# Fe5B2P (I4/mcm): setting the density by biaxial strain in the (001) plane

The question is which biaxial strain in the (001) plane brings the density of Fe5B2P (I4/mcm) to 7.097 g/cm³, within 0.020 g/cm³. Calculations with PET-OMat-S in UPET answer it. The set of possible settings is limited to 0, +1.5, +3 and +4.5 %.

At 0 %, the first result is 7.261 g/cm³.

The value so far is too high. It is known that stretching a crystal usually lowers its density. This points to +3 %. The run there gave 7.054 g/cm³.

One result is above the target, the other below: at 0 % and +3 %. The next run, at +1.5 %, lies between them. It yields 7.159 g/cm³.

No setting meets the target. The neighbouring settings +1.5 % and +3 % bracket 7.097 g/cm³. Neither result is within the tolerance. The closer one is +3 %, at 7.054 g/cm³. A straight line between the two reaches 7.097 g/cm³ at about +2.4 %.